Which of 10 crystals of space group Pmma has a formation energy of -0.5027 eV/atom, within 0.0500 eV/atom? The formation energy is calculated with PBE in the unnamed plane-wave code, one candidate at a time.

Each candidate's volume per atom is already known from past calculations. The table gathers them in one place.

| candidate | volume per atom (Å³) |
|---|---|
| SrRu2PbO6 | 12.542 |
| InAu3O2 | 20.138 |
| FeCoB2 | 7.864 |
| InAg3O2 | 19.996 |
| ZrHfSiGe | 18.642 |
| TiWO5 | 12.134 |
| InCu3O2 | 16.179 |
| ZnCdSnO4 | 13.344 |
| Li2MgAg | 18.009 |
| Pt2SiGe | 15.641 |

For crystals of space group Pmma, the volume per atom and the formation energy tend to rise together. Earlier results show that a larger volume per atom mostly means a higher formation energy. The search follows that hint. Starting with Li2MgAg, we get -0.1550 eV/atom. That is too high, so the next candidate should have a smaller volume per atom. The choice is InCu3O2, whose volume per atom is 16.179 Å³. It gives -0.3940 eV/atom. A straight line through the last two results puts the target at a volume per atom of about 15.347 Å³. Of the candidates left, Pt2SiGe comes nearest, at 15.641 Å³. It gives -0.4713 eV/atom. This crystal matches -0.5027 eV/atom closely enough. The search is over.